Searching crystals of space group Pnnm for a given band gap

Task: among 11 crystals of space group Pnnm, find one with a band gap of 0.25 eV, within 0.04 eV. The band gap is calculated one candidate at a time with PBE in FLEUR MaX-R8.1. Geometries were taken from PBEsol relaxations done before these calculations.

Known in advance, the mean atomic mass of each candidate is listed below:

```
candidate  mean atomic mass (u)
FeSe2                     71.26
AlH3                       7.50
InS                       73.44
NiSb2                    100.74
LiCuS2                    33.65
WSb2                     142.45
TaS2                      81.69
FeAs2                     68.56
CrSb2                     98.51
IrTe2                    149.14
OsSb2                    144.58
```

For crystals of space group Pnnm, a higher mean atomic mass has mostly come with a smaller band gap in earlier results, and the choice uses this.

To begin, WSb2 was calculated. It gives 0.00 eV. Too low. A crystal with a lower mean atomic mass comes next: NiSb2, at 100.74 u. It gives 0.00 eV. To bring the value up, the next candidate has a lower mean atomic mass: TaS2 (81.69 u). It returns 0.00 eV. Below target, so FeAs2 is chosen for its lower mean atomic mass of 68.56 u. It yields 0.28 eV. This is the crystal that was looked for.